Searching crystals of four elements for a wanted formation energy

This entry follows a search through 16 crystals of four elements for a formation energy of -2.0020 eV/atom, within 0.0800 eV/atom. Each candidate is calculated in turn with PBEsol, using the unnamed plane-wave code. Here is the mean nearest-neighbour distance for each candidate, taken from earlier calculations.

```
candidate,mean nearest-neighbour distance (Å)
ZrV3CN3 (Amm2),2.0232
Ga4SbAsP2 (I-42m),2.4244
SrGa2Ge2O8 (P-3),1.8124
GeSb2Te2S2 (Imm2),2.6026
VCuBr2F (P2/m),2.2940
Li12Sc4SO11 (Amm2),1.9468
Al3Ga3SbAs5 (P3m1),2.4662
RbCuAgBr4 (I-4m2),2.5945
GaIn2Sb2P (I-4m2),2.6192
Mg2InAgS4 (I-42m),2.4584
TiAlCuIr (F-43m),2.6144
LaSc2RuO6 (R3),2.0606
Al3NiCuRu (P3m1),2.5083
Ti6NbCu4Mo (Pmmm),2.6475
InAuPdGe (P3m1),2.6341
Li5MoAs2N (P4/mmm),2.2056
```

Earlier results for crystals of four elements show that those with a larger mean nearest-neighbour distance mostly have a higher formation energy. This helps decide which candidate to try next.

1. The first candidate is RbCuAgBr4, with a formation energy of -0.7365 eV/atom.
2. The result is above the target, so the next candidate should have a smaller mean nearest-neighbour distance. Li5MoAs2N, with 2.2056 Å, comes out at -0.5018 eV/atom.
3. With Li5MoAs2N, the result moved away from the target instead of toward it. The mean nearest-neighbour distance isn't all that counts, so we go on with the search. Since that is too high, we pick SrGa2Ge2O8, whose mean nearest-neighbour distance is smaller at 1.8124 Å. Its result is -2.0387 eV/atom.

This crystal is the one we were after, and the search ends.